Search over biaxial strain in the (11-20) plane for a chosen volume per atom of Ga5Sb2As3 (R3m)

Goal: find the biaxial strain in the (11-20) plane that brings the volume per atom of Ga5Sb2As3 (R3m) to 25.4 Å³, give or take 0.1 Å³. Method: PBEsol, code: VASP 6.6.1. Only 0, +1.2, +2.4 and +3.6 % are available as settings for a run.

At 0 % the result is 25.0 Å³. Our last value was too low, and since stretching a crystal usually gives it more volume, we know where to look next. The run at +2.4 % gives 25.9 Å³. A straight line through the last two runs reaches the target at about +1.1 %. The nearest setting we can use is +1.2 %, and it gives 25.4 Å³. This is close enough to the target of 25.4 Å³, and the search stops after three runs.